## Crystals of space group C2/m selected by their volume per atom

Using PBE in VASP 6.6.1, we calculate the volume per atom of 12 crystals of space group C2/m one at a time until one reaches 21.931 Å³, within 0.700 Å³. For every candidate, the mean atomic mass is known in advance and is given in the following table.

| candidate | mean atomic mass (u) |
|---|---|
| Rh2Ru3 | 102 |
| Mg2As2O7 | 28 |
| HfMo2SnS8 | 62 |
| Mg5Te3Se2 | 66 |
| TiTlPSe5 | 85 |
| Ca4SbPI2 | 71 |
| PdPtTe4 | 135 |
| SrV2Hg2 | 118 |
| K4Mn2Pt7 | 126 |
| Tm2CoGe2 | 108 |
| Zr2Ti3N5 | 40 |
| Mg2Cd3O5 | 47 |

Earlier results give a useful pointer here: among crystals of space group C2/m, those with a higher mean atomic mass tend, in most cases, to have a larger volume per atom as well.

Starting with Ca4SbPI2, we obtain a volume per atom of 32.758 Å³. This is too high, so a crystal with a lower mean atomic mass is chosen next: Zr2Ti3N5, with a mean atomic mass of 40 u. It gives 10.704 Å³. A straight line through the last two results puts the target at a mean atomic mass of about 56 u. Among the remaining candidates, HfMo2SnS8 comes nearest, at 62 u, and it gives 21.836 Å³. The search thus ends with this crystal, which matches the target of 21.931 Å³ within the tolerance. In total it took three runs.